The share of Al replaced by Sc at which InAlN2 (P3m1) attains a given density

For InAlN2 (P3m1), the aim is a density of 5.458 g/cm³, within 0.010 g/cm³, by adjusting the share of Al replaced by Sc. Each run is calculated with PBEsol in VASP. No settings other than 0, 33.3, 66.7 and 100 % were accessible to the calculations.

The first run, at 100 %, gives 5.274 g/cm³. The value from the first run, made at an extreme setting, lies below the target. With the search thus confined to one side, 66.7 % follows and gives 5.346 g/cm³. A straight line through the last two runs reaches the target at about 15 %. The nearest available setting, 0 %, gives 5.464 g/cm³. This lies within the tolerance, and the search ends after three runs.